Which of 13 films that contain oxygen has an electron affinity of 2.254 eV, within 0.100 eV? The electron affinity is computed one candidate at a time with PBEsol in CP2K 2026.2. The structures were relaxed with PBE beforehand. Previous calculations provide the band gap for each candidate, listed below.

| candidate | crystal structure | film | band gap (eV) |
|---|---|---|---|
| SiGeO4(010) | Cc | 8.9 Å | 1.3 |
| NaTaO3(100) | Cmcm | 10.8 Å | 3.5 |
| InBiO3(100) | Pnma | 9.1 Å | 1.6 |
| ZnSnO3(0001) | R-3 | 4.8 Å | 2.4 |
| Ta2O5(010) | Cmmm | 6.6 Å | 1.8 |
| BaSrZrHfO6(100) | I-4 | 11.7 Å | 3.6 |
| AgIO4(110) | I-42m | 7.4 Å | 0.6 |
| ZrHfO4(001) | P2_1/c | 8.1 Å | 3.3 |
| PbAs2O6(11-20) | P-31m | 7.5 Å | 2.8 |
| Lu2O3(0001) | P-3m1 | 17.3 Å | 3.6 |
| AlAgO2(11-20) | R-3m | 7.3 Å | 1.3 |
| ZrO2(100) | P4_2/nmc | 5.4 Å | 2.7 |
| Si2SeO3(0001) | – | 7 Å, Se at the surface | 2.2 |

For films that contain oxygen, previous calculations show band gap and electron affinity mostly moving in opposite directions: a larger band gap, a smaller electron affinity. The choice follows from that.

PbAs2O6(11-20) goes first and gives an electron affinity of 4.419 eV.

Above the target. A larger band gap is tried with BaSrZrHfO6(100) (3.6 eV), which gives 2.157 eV.

It matches 2.254 eV, which ends the search after two runs.